### Strain along [001] under uniaxial stress required for a target uniaxial stress in LaP (rock salt)

At which strain along [001] under uniaxial stress does the uniaxial stress of LaP (rock salt) come to 1.0 GPa, to within 0.2 GPa? Calculations with r2SCAN in the unnamed code are used to find out. Calculations are available only at the following settings: -1.5, -0.75, +0.75 and +1.5 %.

The first run, at -1.5 %, gives -2.6 GPa.

So far the value is too low. It is known that more stretching needs more tensile stress. The next setting is therefore +0.75 %, which gives 1.1 GPa.

The result is within the tolerance, so no further runs are needed. Total: two runs.

An interpolation between the runs places the exact value of 1.0 GPa near +0.689 %.